Calculations with PBE in VASP are used to determine the strain along a shortest lattice vector under uniaxial stress at which ZrSe2 (single layer) reaches a maximum zone-centre phonon frequency without LO shift of 246.79 cm⁻¹, allowing a deviation of 0.50 cm⁻¹. Calculations are available only at -2.4, -1.2, 0, +1.2 and +2.4 %, so the answer can be given only in terms of these settings.

At 0 %, the initial run produces 249.43 cm⁻¹. With the value too high and only one point available, it is unclear which way the setting should move, so a further run is made at −1.2 %, where the result is 252.18 cm⁻¹.

A linear estimate based on the last two runs puts the target near +1.2 %. Since the closest setting available is +1.2 %, the run is made there, with a result of 246.71 cm⁻¹. The result is thus within the tolerance, which concludes the search after three runs.